This part of the data set records a search for the share of Sb replaced by As that brings the lattice parameter a of GaAlSb2 (R3m) to 4.300 Å, to within 0.020 Å, using calculations with PBEsol in VASP. The settings available for runs are 0, 12.5, 50, 75 and 100 %, and each run uses exactly one of them.

At 50 %, the starting point, the calculation yields 4.179 Å. The value is below the target. Since one run alone does not tell in which direction to go, a second one follows at 12.5 %, giving 4.300 Å. The result falls within the tolerance around the target 4.300 Å, which ended the search after two runs.